The task is to find the pressure at which MgCu2F12 (P-4m2) has a volume per atom of 11.91 Å³, to within 0.03 Å³. The calculations use PBEsol+D3(BJ) in SIESTA 5.4.2. Only the following settings are available for runs: 0, 0.5, 1 and 2 GPa.

At 0 GPa, the starting point, the result is 12.52 Å³. Our current result is too high. We know that pressure lowers the volume per atom, and this tells us to move to 0.5 GPa. There the value is 12.34 Å³. If the value changes linearly, the target lies at about 1.69 GPa. So we take 2 GPa, the nearest setting, and find 11.93 Å³. That is within the tolerance, and the search is complete.